Share of As replaced by P as a handle on the electronic permittivity of AlAs (zinc blende)

So, for AlAs (zinc blende), we're looking for the share of As replaced by P where the electronic permittivity comes out at 8.155, within 0.070. Each run is a PBE calculation in VASP 6.6.1. Before guessing, remember that the setting can only be 0, 25, 75 and 100 %, because those are the runs we are able to do.

First we try 0 %, which gives 9.560. Look at where we started: an end of the range, and the value was already too high. Only one direction is left, so we go to 25 %, which gives 9.161. Still short of the target after that step, so the next run goes further, to 75 %. It gives 8.460. A linear estimate from the last two runs points to about 97 %. Taking the nearest available setting, 100 %, we get 8.143. That is within the tolerance, so we stop.